The pressure required for a chosen lattice parameter a in CdS (wurtzite)

For CdS (wurtzite), which pressure brings the lattice parameter a to 4.1253 Å, within 0.0040 Å? Each trial is an r2SCAN calculation in GPAW 26.7.0. The available settings are 0, 1, 2, 3 and 4 GPa. There are no runs at any other setting.

Starting point: 0 GPa, which gives 4.1596 Å. We know that pressure usually shortens the lattice parameters. With the current value too high, that points to 2 GPa, and the run there gives 4.1170 Å. Between 0 GPa and 2 GPa the result crosses the target. So 1 GPa next, giving 4.1376 Å. The search ends without a match. The target of 4.1253 Å falls between the results for 1 GPa and 2 GPa, which are neighbours, but both miss the tolerance. 2 GPa comes closest with 4.1170 Å. Interpolating linearly gives about 1.6 GPa for the target.